There are 8 crystals that contain cadmium. We need one with a minimum direct gap of 2.924 eV within 0.100 eV. Each candidate is run separately with mBJ in VASP. The input structures had already been relaxed using PBEsol. The search starts from the known mean atomic mass of each crystal, listed here.

| candidate | mean atomic mass (u) |
|---|---|
| MgCdF4 (Cmmm) | 35.5 |
| CdSiH2O4 (Pm) | 25.8 |
| Mg2CdSnO4 (I4mm) | 43.0 |
| Cd4Hg4SeS7 (Pm) | 97.2 |
| Al3InCd2Se8 (C2) | 75.2 |
| Zn2CdP2 (P-42m) | 61.0 |
| ZnCd7S8 (P3m1) | 69.3 |
| Cd4SiS6 (Cc) | 60.9 |

In earlier results for crystals that contain cadmium, mean atomic mass and minimum direct gap mostly move in opposite directions. A higher mean atomic mass points to a smaller minimum direct gap. The next candidate is picked on that basis.

First candidate: Al3InCd2Se8. Its minimum direct gap is 2.672 eV. Too low. Next is a crystal with a lower mean atomic mass: ZnCd7S8, at 69.3 u. It gives 2.757 eV. A straight line through the last two results puts the target at a mean atomic mass of about 57.7 u. Of those left, Cd4SiS6 comes nearest (60.9 u). It gives 3.003 eV. Result accepted: Cd4SiS6, with 3.003 eV. Total: three runs.